The aim is to find the biaxial strain in the (0001) plane at which Ga4InSb4As (R3m) has a strain normal to the plane of 0.545 %, within 0.100 %. Each run is a PBEsol calculation in VASP 6.6.1. Runs are possible at -2, -1, +1 and +2 % only.

The first run, at +2 %, gives -1.074 %. Value too low. The correction follows from the fact that a crystal that is stretched in a plane usually gets thinner across it, so +1 % is run next and gives -0.539 %. From the last two runs, a linear estimate gives roughly -1.0 %. The closest setting that can be used is -1 %. It yields 0.562 %. This matches the target within tolerance. Three runs in total.